My aim was to find the biaxial strain in the (001) plane for which the density of Na4Au3 (Cmmm) comes to 8.16 g/cm³ with an accuracy of 0.01 g/cm³. I did this with PBEsol in VASP. My calculations are limited to the settings -0.5, 0, +0.5 and +1 %.

I began with a run at 0 %, which gave 8.08 g/cm³. Because stretching a crystal usually lowers its density, and my value was too low, I tried -0.5 % next and obtained 8.15 g/cm³. The result is within the tolerance, which ended the search after two runs.